Calculations with r2SCAN in GPAW 26.7.0 are used, one candidate at a time, to find which of 8 films with (10-10) faces reaches a band gap of 2.1 eV, allowing 0.1 eV.

The following table gives, for each candidate, the mean nearest-neighbour distance obtained in earlier calculations.

```
candidate       crystal structure    film  mean nearest-neighbour distance (Å)
GaAs(10-10)              wurtzite  13.7 Å                                2.430
AlP(10-10)               wurtzite  13.4 Å                                2.332
Al(10-10)                     hcp   4.9 Å                                2.717
AlAs(10-10)              wurtzite  10.5 Å                                2.416
ZnO(10-10)               wurtzite   8.5 Å                                1.898
AlInAs2(10-10)              P-3m1  10.0 Å                                2.641
BeS(10-10)               wurtzite  17.7 Å                                2.077
CdS(10-10)              NiAs type  13.2 Å                                2.695
```

Earlier results for films with (10-10) faces show that those with a larger mean nearest-neighbour distance mostly have a smaller band gap, and this guides the choice of candidates.

1. The crystal BeS(10-10) comes first, and its band gap turns out to be 4.0 eV.
2. That is too high, so a crystal with a larger mean nearest-neighbour distance is chosen next: GaAs(10-10), whose mean nearest-neighbour distance is 2.430 Å. It gives 1.3 eV.
3. Following a straight line through the last two results, the target should lie at a mean nearest-neighbour distance of about 2.325 Å. The nearest candidate still available is AlP(10-10), with 2.332 Å, and it gives 2.1 eV.

The value is close enough to the target of 2.1 eV, so the search ends with this crystal.